This search concerned the biaxial strain in the (0001) plane needed for Ti2TaWN4 (P3m1) to reach a strain normal to the plane of −0.9 %, within 0.2 %. The strain normal to the plane was calculated with MACE-MPA-0, using MACE 0.3.16. The calculations were restricted to the settings -3, -1.5, +1.5 and +3 %, and no other values were accessible.

Starting at +3 %, the first result was −1.4 %. The value so far was too low. Since a crystal that is stretched in a plane usually gets thinner across it, the next run used +1.5 %, which gave −0.8 %. This met the target within the tolerance, which concluded the search. By interpolation between the runs, the value of exactly −0.9 % would have been obtained at about +1.75 %.